To determine the biaxial strain in the (001) plane that gives K3SbO4 (P-43n) a minimum direct gap of 4.58 eV (within 0.01 eV), I performed calculations with HSE06 in VASP 6.6.1. The available data are limited to the settings -4.5, -3, -1.5 and 0 %.

The first run, at 0 %, gives 4.45 eV.

I began at one end of the range of settings, and the result there was too low. All remaining candidates lie on the opposite side, so the second run uses -1.5 %. It gives 4.50 eV.

A straight line through the last two runs reaches the target at about -3.9 %. The nearest available setting is -4.5 %, and there I obtain 4.59 eV.

With this result inside the tolerance, no further runs are needed. The search took three runs.